A target work function among films with (100) faces that contain silicon

Which of 13 films with (100) faces that contain silicon has a work function of 4.988 eV, within 0.050 eV? To find out, we calculate the work function with PBEsol in GPAW 26.7.0, one candidate at a time.

Earlier calculations already give the mean nearest-neighbour distance of each candidate, as listed in the following table.

| candidate | crystal structure | film | mean nearest-neighbour distance (Å) |
|---|---|---|---|
| W3Mo2Si10(100) | C2/m | 8.3 Å | 2.5527 |
| W2MoSi6(100) | – | 12 Å, Si at the surface | 2.4988 |
| Pt2SiGe(100) | Pmn2_1 | 3.6 Å | 2.4443 |
| HfSi(100) | Pnma | 17.1 Å | 2.5553 |
| Zr2SiGe(100) | Pmn2_1 | 5.7 Å | 2.5790 |
| Ti2TaSi6(100) | – | 7 Å, Ta at the surface | 2.4628 |
| ZrTiSiGe(100) | P2_1/m | 9.7 Å | 2.5628 |
| Na2AlSi2Sn(100) | – | 8 Å, Sn at the surface | 2.7191 |
| NiSi(100) | Pnma | 5.1 Å | 2.2669 |
| CoRuSi2(100) | P2_1 | 9.1 Å | 2.3072 |
| CeRu2Si2(100) | I4/mmm | 8.3 Å | 2.4993 |
| ZrCuSi2(100) | P4/nmm | 3.7 Å | 2.3676 |
| NbSiAs(100) | P4/nmm | 10.4 Å | 2.5655 |

Among films with (100) faces that contain silicon, earlier results show that the work function is mostly smaller when the mean nearest-neighbour distance is larger. This guided which candidate we tried.

We start with Na2AlSi2Sn(100). Its work function is 3.645 eV. Since we are below the target, we look for a smaller mean nearest-neighbour distance. For Pt2SiGe(100) it is 2.4443 Å, and the result is 4.831 eV. From a linear estimate based on the last two results, a mean nearest-neighbour distance of about 2.4079 Å should reach the target. The best match left is ZrCuSi2(100), at 2.3676 Å, which gives 4.693 eV. Against the rule of thumb, ZrCuSi2(100) takes us further from the target. The mean nearest-neighbour distance is clearly not the whole story, but the search goes on. We need to bring the value up, so the next crystal should have a smaller mean nearest-neighbour distance. We pick CoRuSi2(100) (2.3072 Å) and get 4.475 eV. With CoRuSi2(100), the value went the wrong way, contrary to what the rule of thumb suggests. Evidently the mean nearest-neighbour distance alone does not decide the outcome. We carry on. Since we are below the target, we look for a smaller mean nearest-neighbour distance. For NiSi(100) it is 2.2669 Å, and the result is 4.972 eV. With 4.972 eV, NiSi(100) is a crystal that meets the target. That took five runs.